How to tune the Debye temperature of Si (diamond) through the share of Si replaced by Ge

Our goal is a Debye temperature of 386.60 K for Si (diamond), within 10.00 K, and the setting we can change is the share of Si replaced by Ge. We find it by running Tersoff calculations in LAMMPS. The settings available to us are limited to 0, 25, 50, 75 and 100 %, so the search has to stay within these values.

As a starting point we choose 50 %, and the calculation gives 452.99 K.

So far the value is too high. To learn which way to move, we need a second point, and we take it at 100 %. The result is 382.89 K. Because this is within the tolerance, the search is finished after two runs.